# Finding the thickness of a film with (100) faces that gives LaFeSi (P4/nmm) a chosen density of states near the Fermi level

Let's find the thickness of a film with (100) faces at which the density of states near the Fermi level of LaFeSi (P4/nmm) hits 1.013 states/eV per atom, within 0.040 states/eV per atom. We use the unnamed code with PBEsol for each run. Keep in mind that runs are possible only at 4, 6.1, 8.1 and 10.1 Å, and at no other setting.

We begin at 10.1 Å, which gives 1.290 states/eV per atom. Starting at the edge of the available settings gave a value above what we want. Nothing lies past that edge, so the search can only continue inward, with 8.1 Å. That run gives 1.281 states/eV per atom. That step went the right way but not far enough, so we go on to 4 Å. It gives 0.448 states/eV per atom. Now the target is bracketed by 4 Å and 8.1 Å. The next run is at 6.1 Å, in between, and it gives 1.028 states/eV per atom. This result is close enough to the target of 1.013 states/eV per atom, which ends the search.